# Finding a crystal with a given density among crystals of two elements

Our goal is a crystal with a density of 8.618 g/cm³, allowing 0.300 g/cm³ either way. There are 11 crystals of two elements to choose from, and each calculation, done with PET-OMat-S in UPET, covers one of them.

We already know the mean atomic mass of every candidate, as listed below.

\begin{tabular}{lrr}
\hline
candidate & structure & mean atomic mass (u) \\
\hline
InSe & rock salt & 96.9 \\
NbCo & CsCl type & 75.9 \\
Co4N & P-43m & 49.9 \\
ZrAl8 & I4/mmm & 34.1 \\
Co6Pd & P-3m1 & 65.7 \\
Al2W3 & C2/m & 121.1 \\
Mg3P2 & Ia-3 & 27.0 \\
CaMg2 & P6\_3/mmc & 29.6 \\
Mn3Pd & P-6m2 & 67.8 \\
NaIn2 & P6/mmm & 84.2 \\
Ti3Rh & Cu3Au type & 61.6 \\
\hline
\end{tabular}

Earlier results for crystals of two elements show that those with a higher mean atomic mass mostly have a higher density. We use this to guide the choice.

We start with Mg3P2, which gives 2.043 g/cm³. Being below the target, the result points to a higher mean atomic mass. For NbCo (mean atomic mass 75.9 u), the calculation gave 8.523 g/cm³. This crystal meets the target, and we have found it after two runs.